At which biaxial strain in its plane does the ionisation energy of GeSe (single layer) reach 4.088 eV, within 0.040 eV? You answer this with HSE06@PBE calculations in GPAW. A separate PBEsol relaxation fixed the crystal structures before this step. For this task, you pick your runs from -1.5, 0, +1.5 and +3 % and from nothing else.

A first calculation at +3 % gives 4.893 eV.

The first value is too high, and the setting behind it already lies at the edge of the range. The remaining candidates all lie on one side, and +1.5 % comes next. It yields 4.636 eV.

Drawing a straight line through the last two results puts the target near -1.7 %. The run at -1.5 %, the nearest setting, gives 4.066 eV.

The value is within the tolerance, and the search ends after three runs.